B4PN3 (R-3m): adjusting shear strain between [1-100] and [11-20] to reach a chosen band gap

This section searches for the shear strain between [1-100] and [11-20] that brings the band gap of B4PN3 (R-3m) to 2.811 eV, within 0.010 eV. All runs use r2SCAN+D3(BJ) in GPAW. For this question, the available settings are 0, +1.5, +3 and +4.5 %, and we cannot compute any values in between.

The first run, at 0 %, gives 2.932 eV. I start at one end of the range, and the result is too high. This leaves settings on one side only. With +1.5 %, the value becomes 2.883 eV.

Drawing a straight line through the last two results, we place the target at about +3.7 %. At +3 %, the nearest setting we can use, the result is 2.835 eV. We keep the direction of the last step and go further, to +4.5 %, where we get 2.784 eV. The target of 2.811 eV lies between the results for +3 % and +4.5 %, two neighbouring settings, but neither result falls within the tolerance. The closest is +3 %, with 2.835 eV. A straight line between the two results reaches the target at about +3.7 %.